The share of Zn replaced by Hg that gives ZnTe (P6_422) a chosen lattice parameter c

At which share of Zn replaced by Hg does the lattice parameter c of ZnTe (P6_422) reach 9.7753 Å? A deviation of 0.0100 Å is allowed. The runs use r2SCAN in the unnamed plane-wave code. The settings at which a calculation may be performed are restricted to 0, 3.7, 8.33 and 16.67 %.

Start at 0 %. The result is 9.7173 Å. The first value was too low. It came from a setting at the end of the range. Every other setting lies on the same side. We try 3.7 % and get 9.7407 Å. A linear estimate puts the target near 9.2 %. The nearest setting available is 8.33 %. There the result is 9.7712 Å. The value is close enough to the target. No further runs are needed.